At which strain along [001] under uniaxial stress does the minimum direct gap of GaAlP2 (Pmc2_1) reach 1.693 eV, within 0.005 eV? Calculations with PBE+D3(BJ) in SIESTA 5.4.2 answer this. The calculations start from structures that had been relaxed beforehand with PBEsol. The choice is limited to -1.2, 0, +1.2 and +2.4 %, since these are the only settings at which runs can be made.

A first run is made at 0 %. It gives 1.638 eV. The value is below the target, and a single run does not show which way to go. A second run at +2.4 % gives 1.690 eV. The result lies within the tolerance, and the search stops here.